Exercise: at which strain along [100] under uniaxial stress does the density of YSc2AlN4 (I4/mmm) reach 4.554 g/cm³, within 0.005 g/cm³? We answer this with calculations using PET-OMat-S in UPET 0.3.1. A calculation is possible at 0, +1, +2 and +3 %, but at no other setting.

At 0 %, the first calculation gives 4.619 g/cm³. The value so far is too high. We know that stretching a crystal usually lowers its density. So the next setting is +1 %, on the side this points to. It gives 4.592 g/cm³.

The last two runs define a straight line. On it, the target lies at roughly +2.4 %. The closest setting we can use is +2 %, which gives 4.564 g/cm³. This is closer, but the target is not yet reached. We go further, to +3 %. There we get 4.537 g/cm³. The search ends without a match. The results for +2 % and +3 % lie on either side of 4.554 g/cm³. Both miss the tolerance. We report +2 %, which comes closest with 4.564 g/cm³. Drawing a straight line between the two results gives about +2.4 % for the target.